The question was at which biaxial strain in the (0001) plane the band gap of SiSnC2 (P6_3mc) reaches 0.91 eV, within 0.01 eV. It was answered by calculations with PBE in GPAW. The settings at which runs are possible are limited to -2.4, -1.6, -0.8 and 0 %.

A value of 1.13 eV was obtained from the first run, at 0 %. Since the first run already used an extreme setting and its value came out too high, the search could only continue in one direction. The next run was made at -1.6 %, which gave 0.99 eV. A straight line through the last two runs reaches the target at about -2.51 %. The nearest available setting, -2.4 %, was run next and gave 0.91 eV. This agrees with the target of 0.91 eV within the tolerance. In total, three runs were made.